At which strain along [100] under uniaxial stress does the minimum direct gap of GaInTeS (Pmn2_1) come to 0.89 eV? The tolerance is 0.02 eV. To answer this, I ran RPBE calculations in GPAW 26.7.0. The crystal structures had been relaxed with PBEsol before these calculations. The calculations can only be done at -1.5, 0, +1.5 and +3 %.

I started at 0 %. This gives 1.12 eV.

The first result is too high. It is not yet clear which way to go. To find out, a run at +3 % follows. It gives 0.89 eV.

This result is within the tolerance of the target. The search ends here.